Which biaxial strain in the (0001) plane gives Ca2AuBrO2 (R-3m) a volume per atom of 18.6 Å³, within 0.1 Å³? Runs with r2SCAN in the unnamed plane-wave code settle this. Calculations can only be run at the following settings: -4.5, -3, -1.5 and 0 %.

A first calculation at 0 % yields 19.8 Å³. At present the value is too high. It is known that stretching a crystal usually gives it more volume, so the search moves to -3 %. This gives 19.0 Å³.

Linearly, the target would lie at about -4.5 %. The closest setting available is -4.5 %. It gives 18.7 Å³. That is close enough to the target, so we stop here.